Target: a mean nearest-neighbour distance of 2.4779 Å within 0.0100 Å, among 13 crystals of space group P-6m2 that contain platinum. Each candidate is calculated in turn with PET-OMat-S in UPET.

Known mean atomic mass of the candidates:

| candidate | mean atomic mass (u) |
|---|---|
| ZrCo6PtGe5 | 77.2 |
| Co2PdPtGe2 | 94.1 |
| Pt3Ir | 194.4 |
| BaAlPt | 119.8 |
| Ni2Pt2SiGe | 101.4 |
| NiCu6Pt | 79.4 |
| Mn3Pt2Re3 | 139.2 |
| CuPt3 | 162.2 |
| MnFe4CoPt2 | 90.9 |
| Al6CoPt | 52.0 |
| Zn3Pt3Sn2 | 127.3 |
| Mn6PtIr | 89.6 |
| Co6NiPt | 75.9 |

Among crystals of space group P-6m2 that contain platinum, those with a higher mean atomic mass have mostly had a larger mean nearest-neighbour distance in earlier results, and the choice of candidates follows this.

Starting with BaAlPt gives 2.8683 Å.

This is too high, so a crystal with a lower mean atomic mass comes next: Al6CoPt, with 52.0 u. It gives 2.4846 Å.

The value falls inside the tolerance, so the search stops with this crystal.